Calculations with PBE in the unnamed code are used to find, among 10 crystals that contain arsenic, a crystal with a density of 6.659 g/cm³, within 0.100 g/cm³. The candidates are treated one at a time.

Values of the mean atomic mass, available beforehand for every candidate, are collected in the table below.

| candidate | mean atomic mass (u) |
|---|---|
| AlGa2As3 (P6_3mc) | 65.20 |
| BiAs2O2 (I4/mmm) | 78.16 |
| BAs2 (Pmmm) | 53.55 |
| Ga5As2P3 (I-4m2) | 59.14 |
| Sc2As3Se3 (P-62m) | 68.95 |
| Nb3As2 (Pm-3m) | 85.71 |
| AsTe2 (CdI2 type) | 110.04 |
| Ga2BAs3 (I4/mmm) | 62.50 |
| ScAl3As4 (P-6m2) | 53.20 |
| ScAl4As (P4/mmm) | 37.97 |

Earlier results for crystals that contain arsenic show that those with a higher mean atomic mass mostly also have a higher density. This tendency guides the choice of candidates here.

1. The calculation for Ga2BAs3, taken first, gives 4.738 g/cm³.
2. Since the result falls short of the target, the next candidate is chosen with a higher mean atomic mass. This is Nb3As2, with a mean atomic mass of 85.71 u, and its calculation yields 6.632 g/cm³.

The result matches the target of 6.659 g/cm³ within the tolerance, so this crystal is identified as the one sought.